The question addressed is which of 10 crystals that contain bismuth reaches a minimum direct gap of 3.3 eV, within 0.1 eV. The minimum direct gap is obtained candidate by candidate from PBE calculations in VASP 6.6.1.

Earlier calculations provide the formation energy for every candidate, as given in the following table.

| candidate | structure | formation energy (eV/atom) |
|---|---|---|
| Bi3PO7 | P-1 | -1.4027 |
| InBiO2 | P4mm | -1.0592 |
| Sn2Bi2O7 | Fd-3m | -1.4805 |
| KHf2BiO6 | Pmm2 | -2.7033 |
| ScBiO3 | P4mm | -2.2864 |
| LiBiTe2 | R-3m | -0.5249 |
| Al6BiSb5 | P-4m2 | -0.1250 |
| Ta4AgBiO12 | P-1 | -2.3232 |
| LiTi2BiO6 | P4/mmm | -2.3557 |
| CsBiF6 | R-3 | -2.2343 |

In earlier results for crystals that contain bismuth, the crystals with a higher formation energy mostly have a smaller minimum direct gap. The search makes use of this. ScBiO3 is calculated first. Its minimum direct gap is 2.2 eV. Since the result is too low, the search moves to a lower formation energy. The candidate KHf2BiO6, whose formation energy is -2.7033 eV/atom, gives 3.3 eV. The target is met by KHf2BiO6, whose calculated value is 3.3 eV.